Among 12 crystals that contain mercury, I wanted to find one with a maximum atomic spin moment of 3.88 μB, allowing 0.20 μB. Rather than calculating all of them, I computed the maximum atomic spin moment with PBE in VASP 6.6.1 for one candidate after another.

I begin with the mean nearest-neighbour distance of the candidates, known from earlier calculations and given in the table below.

| candidate | structure | mean nearest-neighbour distance (Å) |
|---|---|---|
| Ba2MnHgO4 | P4/mmm | 2.3058 |
| Eu2CdHg | Heusler | 3.3823 |
| GdHgPb | P6_3/mmc | 3.1651 |
| GdTlHg | P6_3/mmc | 3.0910 |
| Mg2Co3HgO6 | P3m1 | 2.0714 |
| GdZnHgPt | F-43m | 2.9879 |
| Sr2MnHgO4 | P4/mmm | 2.2373 |
| Ca2MnHgO4 | P4/mmm | 2.1899 |
| TiMnHg2O6 | P4/mmm | 2.0639 |
| CuHgC2O6 | R-3 | 1.4934 |
| MnCuHg2 | P4/mmm | 2.8274 |
| Mn2Ni4HgGe | R-3m | 2.4710 |

For crystals that contain mercury, previous results indicate that the maximum atomic spin moment is mostly larger when the mean nearest-neighbour distance is larger. This tells me which candidate to take next.

For Sr2MnHgO4, the first candidate, I obtain 2.58 μB. Too low. The next choice is therefore Mn2Ni4HgGe, with a larger mean nearest-neighbour distance of 2.4710 Å. Its result is 3.53 μB. This is too low, so I turned to a crystal with a larger mean nearest-neighbour distance: GdZnHgPt, whose mean nearest-neighbour distance is 2.9879 Å. It gives 6.80 μB. Since the value exceeds the target, the next candidate should have a smaller mean nearest-neighbour distance. I chose MnCuHg2 (2.8274 Å) and obtained 3.82 μB. I stop here, since this crystal meets the target of 3.88 μB.